Young's modulus as a criterion for choosing among crystals that contain magnesium

This entry searches 11 crystals that contain magnesium for a Young's modulus of 223.47 GPa, allowing a deviation of 6.00 GPa. Each candidate is calculated separately with PBE in the unnamed plane-wave code.

The table below gives, for each candidate, the mean nearest-neighbour distance obtained in earlier calculations.

| candidate | mean nearest-neighbour distance (Å) |
|---|---|
| MgMnS2 (P-4m2) | 2.409 |
| MgZn2Si3N6 (P31m) | 1.791 |
| LiMg (CsCl type) | 2.972 |
| LaMgGa (P-62m) | 3.032 |
| Mg2SnO4 (spinel) | 2.024 |
| MgCd2Se2S (I-4m2) | 2.587 |
| Sr3Mg3N4 (P2/m) | 2.205 |
| MgZnS2 (P4/mmm) | 2.585 |
| MgAlInO4 (R3m) | 1.961 |
| Mg7Zn (P-6m2) | 3.099 |
| MgGa2O4 (R3m) | 1.956 |

Earlier results for crystals that contain magnesium show that those with a larger mean nearest-neighbour distance mostly have a lower Young's modulus. This guides the choice of candidates.

For MgAlInO4, the first candidate, the calculation yields 173.70 GPa. This is too low, so a crystal with a smaller mean nearest-neighbour distance is taken next: MgZn2Si3N6, whose mean nearest-neighbour distance is 1.791 Å. It gives 226.13 GPa. This value agrees with the target of 223.47 GPa within the tolerance, so this crystal is the one sought.